Task: set the strain along [001] under uniaxial stress so that the band gap of GaIn4P5 (Imm2) is 0.341 eV, within 0.008 eV. Method: PBE. Program: CP2K. Runs are possible only at -1.5, 0, +1.5 and +3 %.

The search starts at -1.5 %. The result is 0.504 eV. The first run used a setting at one end of the range. Its value was too high. Only settings on one side remain. The next run uses +1.5 %. It gives 0.409 eV.

From the last two runs, a straight line puts the target at about +3.6 %. At +3 %, the closest setting, the run gives 0.339 eV. The setting +3 % gives 0.339 eV, which meets the target. The search used three runs.